**Matching a target mean nearest-neighbour distance of LiGaS2 (R3m) through adjustment of the share of S replaced by Se**

At which share of S replaced by Se does the mean nearest-neighbour distance of LiGaS2 (R3m) come to 2.25 Å, within a tolerance of 0.01 Å? Calculations with PET-OMAD-S, carried out in UPET 0.3.1, are used to answer this. Runs were possible at 0, 25, 50, 75 and 100 % only, and the discussion below is confined to these settings.

A first run is made at 100 %, yielding 2.37 Å. With the initial run placed at the end of the range and its result lying above the target, every remaining candidate setting lies on a single side. Of these, 75 % is taken next, and it gives 2.35 Å. The last step moved the value in the right direction but not far enough. The next calculation is therefore made further on, at 50 %, and gives 2.29 Å. A straight line through the last two results reaches the target at about 33 %. The nearest available setting is 25 %, which gives 2.27 Å. Proceeding in the same direction, as the last step was insufficient, the next run at 0 % yields 2.25 Å. The deviation from the target is within the tolerance. The search is accordingly complete after five runs.

All calculations discussed in this section are summarised below in chronological order.

| share replaced (%) | mean nearest-neighbour distance (Å) |
|---|---|
| 100 | 2.37 |
| 75 | 2.35 |
| 50 | 2.29 |
| 25 | 2.27 |
| 0 | 2.25 |